The question here is at which volume per atom the pressure of Al (fcc) reaches 3.6 GPa, within 0.4 GPa. We answer it with PBE0 calculations in the unnamed code. The choice is limited to 15.607, 15.938, 16.271, 16.483, 16.603, 16.935 and 17.267 Å³. Runs at other settings are not possible.

The first run, at 16.603 Å³, gives -1.2 GPa. The result so far is too low, and a smaller volume means a higher pressure. On that basis the search continues with 16.483 Å³, which returns -0.8 GPa.

Drawing a straight line through the last two results, we expect the target at about 15.16 Å³. The nearest setting we can use is 15.607 Å³, and it gives 3.7 GPa. With this result inside the tolerance, the search is complete. It took three runs in total.